**LaSb2 (Cmce): search over biaxial strain in the (001) plane for a target strain normal to the plane**

Question for this entry: at which biaxial strain in the (001) plane does the strain normal to the plane of LaSb2 (Cmce) come to 3.02 % (within 0.30 %)? I answer it with PBEsol runs in VASP. The settings open to me are -2.4, -1.2, +1.2 and +2.4 %, and nothing else.

Run 1 at -1.2 %: 1.58 %.

Result is too low. From physics, a crystal that is stretched in a plane usually gets thinner across it. Next I ran -2.4 %, and it gave 2.98 %.

Done. -2.4 % gives 2.98 %, close enough to 3.02 %.